The aim was to find the biaxial strain in the (0001) plane that brings the volume per atom of B2PN (R3m) to 8.86 Å³, within a tolerance of 0.03 Å³, on the basis of LDA calculations carried out in VASP 6.6.1. Runs can be carried out only at -2, -1, 0, +1 and +2 %, with no intermediate settings.

Starting at 0 %, we obtain 8.56 Å³. With the current value too low, the choice of the next setting follows from the fact that stretching a crystal usually gives it more volume. Accordingly, +1 % is calculated next and yields 8.71 Å³.

The linear estimate based on the last two runs is about +2.0 %, and the closest setting that can be used, +2 %, gives 8.86 Å³. This agrees with the target of 8.86 Å³ within the tolerance, and the search therefore ends here.